The mean nearest-neighbour distance of crystals of space group I4/mcm and selection of a candidate with the target value

A crystal with a mean nearest-neighbour distance of 2.116 Å, within 0.020 Å, was searched for among 12 crystals of space group I4/mcm. To this end, the mean nearest-neighbour distance was computed with Quantum ESPRESSO 7.5, using PBEsol, for one candidate at a time. The following table gives the known mean atomic mass for each candidate.

```
candidate  mean atomic mass (u)
YGaO3                      41.3
K3ZnH5                     20.9
Ti2Fe                      50.5
SrHfO3                     62.8
KClF4                      25.1
NbV4Si3                    47.6
SrZrO3                     45.4
KBrF4                      32.5
SrTiO3                     36.7
NaAuF4                     49.3
SrMoO3                     46.3
Sc2Fe                      48.6
```

For crystals of space group I4/mcm, earlier results indicate that the mean nearest-neighbour distance is mostly larger when the mean atomic mass is higher. This relation was applied in selecting the candidates. A value of 2.085 Å was obtained for the first candidate, SrTiO3. The result lay below the target. Accordingly, a candidate with a higher mean atomic mass was selected, namely YGaO3 (41.3 u), which gave 2.012 Å. The value for YGaO3 runs against the assumed trend and lies further from the target, which shows that more than the mean atomic mass is involved. Further candidates were considered. As the value was too low, SrMoO3 was taken next because of its higher mean atomic mass of 46.3 u. A value of 2.135 Å was obtained. Agreement within the tolerance was thereby obtained, and the search among the crystals was ended after three runs.